Calculations with PBE in Quantum ESPRESSO are used to establish the strain along [010] under uniaxial stress that gives Ti2NbVO8 (Cmm2) a mean nearest-neighbour distance of 1.925 Å, to within 0.002 Å. Runs are limited to the following settings: 0, +1.2, +2.4 and +3.6 %.

The search is begun at 0 %, where 1.950 Å is found. The first run was made at an extreme of the available settings, and the value obtained was too high. Only the settings on one side therefore remain, and +1.2 % is taken next. It gives 1.935 Å. A straight line through the last two runs reaches the target at about +2.0 %. The nearest available setting, +2.4 %, gives 1.925 Å. Agreement with the target within the tolerance is reached, and the search is closed, three runs having been made.